This section searches 12 crystals that contain aluminium for one with a formation energy of -0.56 eV/atom within 0.05 eV/atom. Each candidate's formation energy is calculated in turn with PET-OMat-S, using UPET. The candidates and their mean nearest-neighbour distance, as obtained in earlier calculations, are tabulated below.

| candidate | structure | mean nearest-neighbour distance (Å) |
|---|---|---|
| TiAl4Ni | Amm2 | 2.5963 |
| Al5SbAs3P | R3m | 2.4719 |
| Al6AsP5 | Pmm2 | 2.3912 |
| YScAl2N4 | P2/m | 2.1566 |
| Al3CuPtRh | P4mm | 2.6120 |
| LiAlS2 | I-42d | 2.3176 |
| Al3AsP2 | Cc | 2.3983 |
| Al2In4Sb3P3 | P3m1 | 2.6009 |
| AlCuPt2 | P3m1 | 2.5789 |
| Sc2Al2InN5 | R-3m | 2.1756 |
| AlCuRh | Pmmm | 2.4956 |
| AlGa3Bi2As2 | Cm | 2.5715 |

Earlier results for crystals that contain aluminium show that those with a larger mean nearest-neighbour distance mostly have a higher formation energy, and this guides the choice of candidates.

The first candidate is Al2In4Sb3P3, whose formation energy comes out at -0.17 eV/atom. This is too high, so a crystal with a smaller mean nearest-neighbour distance comes next: AlCuRh, whose mean nearest-neighbour distance is 2.4956 Å. It gives -0.31 eV/atom. A straight line through the two most recent results gives an estimated mean nearest-neighbour distance of 2.3076 Å for the target. LiAlS2, whose mean nearest-neighbour distance of 2.3176 Å is the nearest available, gives -1.30 eV/atom. Linear estimate from the last two results: mean nearest-neighbour distance about 2.4507 Å. Closest remaining candidate: Al5SbAs3P, at 2.4719 Å. Result: -0.41 eV/atom. Drawing a straight line through the two latest results gives a mean nearest-neighbour distance of about 2.4459 Å. Al3AsP2, with 2.3983 Å, is the nearest of those remaining and gives -0.58 eV/atom. The result is within tolerance of the target, which identifies this as the crystal sought.